For Li2TiMoO6 (P4/mmm), the mean nearest-neighbour distance is to be brought to 1.977 Å, within 0.003 Å, by choosing the pressure. Calculations with PBE in the unnamed code at different settings settle the question. Here the available settings are 0, 5, 10 and 20 GPa, and results exist for no others.

The search opens with a run at 0 GPa, which gives 1.990 Å. As the value we have is too high, we use the fact that pressure usually brings the atoms closer together to decide where to go next. This points to 5 GPa, for which the calculation gives 1.975 Å. The result agrees with 1.977 Å to within the tolerance, and no further runs are needed. An interpolation between the runs puts exactly 1.977 Å at roughly 4.33 GPa.